This search looks for the biaxial strain in the (0001) plane that brings the in-plane stress of Sr3HfTi2O9 (P-3m1) to -11.168 GPa, with a tolerance of 1.000 GPa, using PBEsol calculations run in GPAW. The calculations are restricted to the following settings: -3, -1.5, +1.5 and +3 %.

The initial setting is -1.5 %, and it gives -5.264 GPa. Because more stretching needs more tensile stress, a result that is too high tells us which side of the range to try next. We therefore choose -3 % and obtain -10.875 GPa. Since this matches the target of -11.168 GPa within the tolerance, no further runs are needed.